At which biaxial strain in the (001) plane does the volume per atom of ZnGeP2 (I-42d) reach 19.58 Å³, within 0.02 Å³? We answer this with PBEsol calculations in the unnamed plane-wave code. Only the settings -1.5, -1, -0.5 and 0 % can be used.

The first run, at 0 %, gives 19.69 Å³. The last result is too high, and stretching a crystal usually gives it more volume. The next setting is -1 %. It yields 19.48 Å³. Drawing a straight line through the last two results gives about -0.52 %. At -0.5 %, the nearest setting, the result is 19.59 Å³. This is within the tolerance, so the search ends.